A screen of films that contain oxygen by electron affinity

Which of 12 films that contain oxygen had an electron affinity of 4.93 eV, within 0.20 eV? The electron affinity was calculated for one candidate at a time with WC in GPAW. The atomic positions and cells came from an earlier relaxation with PBEsol.

For each candidate, the band gap was known from previous calculations. These values are collected in the following table.

| candidate | crystal structure | film | band gap (eV) |
|---|---|---|---|
| Ta2O5(010) | – | 13 Å, O at the surface | 0.7 |
| Zn3CdO4(010) | Cm | 8.3 Å | 1.0 |
| GeSnO4(010) | Cmmm | 9.8 Å | 0.8 |
| Zr3Hf2O10(110) | – | 7 Å, Hf at the surface | 3.3 |
| Ti3S2O4(001) | – | 7 Å, S at the surface | 1.0 |
| InCu3O2(0001) | R-3m | 13.0 Å | 0.3 |
| Ba2SnO4(001) | – | 13 Å, Ba at the surface | 2.5 |
| SiO2(10-11) | – | 14 Å, O at the surface | 2.2 |
| ScAuO2(10-10) | P6_3/mmc | 11.2 Å | 1.9 |
| LiGaO2(11-20) | R-3m | 4.4 Å | 2.0 |
| KBrO3(11-20) | R3m | 5.9 Å | 4.5 |
| Ti3Se2O4(001) | – | 7 Å, Se at the surface | 0.5 |

The choice of candidates drew on a pattern seen earlier in films that contain oxygen: where the band gap was larger, the electron affinity was mostly smaller. The calculation for SiO2(10-11), the first candidate, gave 4.44 eV. The value was too low, pointing to a smaller band gap. The next candidate, ScAuO2(10-10) with 1.9 eV, gave 3.34 eV. The value for ScAuO2(10-10) ended up further from the target, so the band gap evidently did not settle everything. The search proceeded. Since the value was below the target, Ta2O5(010) was tried next, with a smaller band gap of 0.7 eV. The result was 4.91 eV. This was the crystal in question, since its value lay within the tolerance of the target.